The volume per atom of YScN2 (C2/m) as a function of strain along [010] under uniaxial stress, with a search for a target value

Here I determine, with MACE-MPA-0 calculations in MACE, the strain along [010] under uniaxial stress at which YScN2 (C2/m) has a volume per atom of 13.078 Å³ within 0.020 Å³. Runs were possible only at -4.5, -3, -1.5 and 0 %, so the answer is limited to these settings.

I start at 0 %, which gives 13.211 Å³. The last result was too high. Since stretching a crystal usually gives it more volume, the target lies toward -3 %, and that run gave 12.963 Å³.

Drawing a straight line through the last two results, I expect the target at about -1.6 %. At -1.5 %, the nearest setting, I get 13.088 Å³. With this, the search is done. The result is within the tolerance, and it took three runs.